Among 10 films with (110) faces that contain iodine, one with a minimum direct gap of 2.64 eV within 0.10 eV is searched for. Each candidate is calculated in turn with PBE using VASP.

For each candidate, the mean nearest-neighbour distance from previous calculations is shown in the table below.

<table>
<tr><th>candidate</th><th>crystal structure</th><th>film</th><th>mean nearest-neighbour distance (Å)</th></tr>
<tr><td>CsK2I3(110)</td><td>–</td><td>10 Å, K at the surface</td><td>3.828</td></tr>
<tr><td>TlI(110)</td><td>rock salt</td><td>7.6 Å</td><td>3.488</td></tr>
<tr><td>LiI(110)</td><td>rock salt</td><td>17.0 Å</td><td>2.847</td></tr>
<tr><td>Cs2PtI2Br4(110)</td><td>–</td><td>8 Å, I at the surface</td><td>2.824</td></tr>
<tr><td>CsTl2I3(110)</td><td>–</td><td>10 Å, Tl at the surface</td><td>3.762</td></tr>
<tr><td>KI(110)</td><td>CsCl type</td><td>9.2 Å</td><td>3.709</td></tr>
<tr><td>KTlI2(110)</td><td>P4/mmm</td><td>9.2 Å</td><td>3.650</td></tr>
<tr><td>Cs2SnI4Br2(110)</td><td>Imm2</td><td>20.6 Å</td><td>3.068</td></tr>
<tr><td>CsI(110)</td><td>CsCl type</td><td>16.5 Å</td><td>4.000</td></tr>
<tr><td>NaAlAsI(110)</td><td>Fmmm</td><td>14.7 Å</td><td>2.687</td></tr>
</table>

In choosing among the candidates, use is made of the observation that, for films with (110) faces that contain iodine, a larger mean nearest-neighbour distance mostly goes with a larger minimum direct gap. For CsK2I3(110), the first candidate, the minimum direct gap comes out as 2.86 eV. This is too high, so a crystal with a smaller mean nearest-neighbour distance is taken next: KI(110), with 3.709 Å. It gives 2.97 eV. Contrary to the rule of thumb, KI(110) lies further from the target, which shows that the mean nearest-neighbour distance alone does not decide. The search goes on. Since the value is too high, TlI(110) is calculated next for its smaller mean nearest-neighbour distance of 3.488 Å. The result is 2.04 eV. From a straight line through the two latest results, a mean nearest-neighbour distance of about 3.631 Å is expected. Of the remaining crystals, KTlI2(110) (3.650 Å) is nearest, giving 2.57 eV. The crystal sought is thus identified after four runs.